### Finding the biaxial strain in its plane that gives MoTeSe (single layer) a chosen mean nearest-neighbour distance

Using AM05 in SIESTA 5.4.2, we search for the biaxial strain in its plane that gives MoTeSe (single layer) a mean nearest-neighbour distance of 2.614 Å, within 0.001 Å. At settings other than -1.5, -0.75, 0, +0.75 and +1.5 %, no runs could be done.

The first run, at 0 %, gives 2.617 Å. Up to this point the value was too high. It is known that stretching a crystal usually moves its atoms apart, so the search moved to -0.75 % and obtained 2.614 Å. This is within the tolerance, so the search ended after two runs.